Biaxial strain in the (001) plane needed for a target minimum direct gap of CaHBr (P4/nmm)

Aim: find the biaxial strain in the (001) plane at which the minimum direct gap of CaHBr (P4/nmm) reaches 3.72 eV, within 0.01 eV. Calculations with PBE+D3(BJ) in the unnamed code answer this. Runs are possible only at -1, 0, +1 and +2 %.

Start at 0 %. The run gives 3.86 eV. The value so far is too high. A second run follows at -1 %, to see which way to go. Result: 3.94 eV.

Drawing a straight line through the last two results points to about +1.7 %. The next run is at +2 %, the nearest possible. It gives 3.72 eV. At +2 %, the result is 3.72 eV. The target is met after three runs.